### Finding the strain along [1-100] under uniaxial stress that gives SiC (P3m1) the wanted mean nearest-neighbour distance

To find the strain along [1-100] under uniaxial stress that brings the mean nearest-neighbour distance of SiC (P3m1) to 1.874 Å, within a tolerance of 0.001 Å, a sequence of r2SCAN calculations was run with VASP. Only the settings -2, -1, 0, +1 and +2 % are accessible to the calculations, which restricts the comparison to these points.

The first run, at 0 %, gives 1.884 Å. The result so far was too high, and since stretching a crystal usually moves its atoms apart, the next run used -1 %, which gave 1.874 Å. This lies within the tolerance, and the search ended there.